# Target bulk modulus across crystals of three elements

The aim is to find, among 10 crystals of three elements, one with a bulk modulus of 297.0 GPa, within 10.0 GPa. Candidates are calculated one by one with r2SCAN in the unnamed code. The volume per atom of every candidate is known from earlier calculations:

| candidate | volume per atom (Å³) |
|---|---|
| Hg2TeS (P-4m2) | 30.6 |
| MnRu5Sn6 (C2/m) | 19.7 |
| VWN2 (P-6m2) | 9.4 |
| AlCu2Pt (P-3m1) | 13.4 |
| Ir4SiGe3 (R3) | 14.2 |
| ZrV3N4 (Pm-3m) | 9.6 |
| MnFeNi6 (Fm-3m) | 11.0 |
| ZnHg3Se4 (Cm) | 27.7 |
| ScTaO4 (Pnc2) | 11.6 |
| Al3GaCo4 (Im-3m) | 11.3 |

For crystals of three elements, earlier results show volume per atom and bulk modulus mostly moving in opposite directions. A larger volume per atom therefore points to a lower bulk modulus.

For MnRu5Sn6, the first candidate, the bulk modulus comes out as 140.0 GPa.

A smaller volume per atom should raise the result, so VWN2 (9.4 Å³) follows and gives 369.2 GPa.

The last two results, joined by a straight line, place the target at a volume per atom of about 12.6 Å³. AlCu2Pt, at 13.4 Å³, is nearest and gives 170.1 GPa.

Drawing a straight line through the two latest points gives a volume per atom near 10.9 Å³, so MnFeNi6 (11.0 Å³) is next. It gives 201.3 GPa.

Too low, so the search moves to a smaller volume per atom and takes ZrV3N4 (9.6 Å³), which yields 300.8 GPa.

With this result, the crystal sought is found after five runs.